### Biaxial strain in the (11-20) plane and the minimum direct gap of Li2GeTeO6 (R3)

This section determines the biaxial strain in the (11-20) plane at which the minimum direct gap of Li2GeTeO6 (R3) reaches 1.983 eV, within 0.010 eV. The question is answered by calculations with PBE in VASP. For this purpose, computations are limited to the values -1.5, -1, -0.5 and 0 %.

An initial calculation at 0 % yields 1.855 eV.

Because the initial run employed an extreme setting and its result fell short of the target, the search can continue in one direction only. The setting -1 % is taken next and yields 1.985 eV. With this result the target of 1.983 eV is met within the tolerance, and the search is complete.